Aim: find which of 12 crystals with the zinc-blende structure reaches a Fermi velocity of 5.97 ×10⁵ m/s, give or take 0.20 ×10⁵ m/s. Method r2SCAN, program VASP 6.6.1, one crystal at a time. Before these calculations I had relaxed all crystal structures with PBE.

Known mean atomic mass of each candidate:

```
candidate  mean atomic mass (u)
FeN                        34.9
InSi                       71.5
GeSb                       97.2
CrSe                       65.5
GdO                        86.6
GePb                      139.9
CdSb                      117.1
VN                         32.5
TiS                        40.0
PdSe                       92.7
FeS                        44.0
NbN                        53.5
```

Earlier results for crystals with the zinc-blende structure show that those with a higher mean atomic mass mostly have a higher Fermi velocity. I use this to choose the next candidate.

The first crystal I calculate is GePb, with a Fermi velocity of 7.76 ×10⁵ m/s. Too high. I switch to a lower mean atomic mass, choosing GeSb at 97.2 u: 4.51 ×10⁵ m/s. Taking the last two results as a straight line, the target lies at a mean atomic mass near 116.4 u, so I calculate CdSb (117.1 u) next: 5.95 ×10⁵ m/s. This is the crystal sought. Search finished after three runs.